## Adjusting the pressure to bring AlIn2Sb2P (C2/m) to a target lattice parameter a

The task is to find the pressure for which the lattice parameter a of AlIn2Sb2P (C2/m) equals 6.1110 Å, allowing 0.0080 Å. Runs are done with PBE in CP2K. We are restricted to 0, 2, 4 and 6 GPa. Any other setting cannot be run.

Began at 0 GPa and got 6.1703 Å. The result is too high, and pressure usually shortens the lattice parameters. Moved to 2 GPa accordingly, which gives 6.1145 Å. Inside the tolerance, so search finished. Total: two runs.